Task: find the biaxial strain in the (0001) plane at which ScInO3 (R32) has a band gap of 3.69 eV, within 0.02 eV. The runs use r2SCAN in VASP. Before these calculations, the structures were relaxed with PBE. Runs are possible only at -4.5, -3, -1.5 and 0 %.

At 0 %, the first run gives 3.37 eV. Run one used an end setting and came out too low. That leaves settings on one side only. Next is −1.5 %, which gives 3.55 eV. The last two runs give a straight line. It reaches the target at about −2.7 %. We run at −3 %, the nearest setting, and get 3.69 eV. This meets the target. At −3 % the value is 3.69 eV.